The task is to find the biaxial strain in the (001) plane that brings the Poisson's ratio of AlBN2 (Cm) to 0.313, within 0.001. Each run is a calculation with rev-vdW-DF2 in Quantum ESPRESSO 7.5. Runs are possible at -1, -0.5, 0, +0.5 and +1 %, and at no other setting.

We begin at +1 %. The result is 0.294. The value from the first run is too low. That run used the outermost setting, so nothing lies further in that direction. We therefore turn to 0 %, and obtain 0.307. A straight line through the two latest results suggests about -0.46 %. Since -0.5 % is the nearest setting, we run there. It gives 0.313. The result is close enough to 0.313. The search is complete after three runs.

The runs described so far are gathered in the table below, in their original order.

```
strain (%)  Poisson's ratio
1                     0.294
0                     0.307
-0.5                  0.313
```